For AlGa2InO6 (R3), the strain along [1-100] under uniaxial stress required for a minimum direct gap of 2.551 eV within 0.009 eV is located by successive PBE runs in Quantum ESPRESSO. Calculations are available only at the following settings: 0, +1, +2 and +3 %.

The first run, at 0 %, gives 2.596 eV.

With the first result, obtained at the end of the range, exceeding the target, the remaining candidates all lie on one side. +2 % follows and yields 2.486 eV.

The linear estimate is +0.8 %. The nearest setting, +1 %, is calculated next and gives 2.547 eV.

This agrees with the target within the tolerance. The search ends after three runs.